**The share of In replaced by Ga at which In2SeS (P-6m2) reaches the wanted mean nearest-neighbour distance**

In this part we want to find the share of In replaced by Ga at which the mean nearest-neighbour distance of In2SeS (P-6m2) reaches 2.56 Å, within 0.01 Å. To answer this we ran calculations with PET-OMat-S+D3(BJ) in UPET. The calculations could be done at 0, 25, 50, 75 and 100 % only.

The first run, at 50 %, gives 2.51 Å. That falls short of the target. To find out which direction helps, we made a second run at 25 % and got 2.56 Å. This meets the target of 2.56 Å within the tolerance, which ends the search.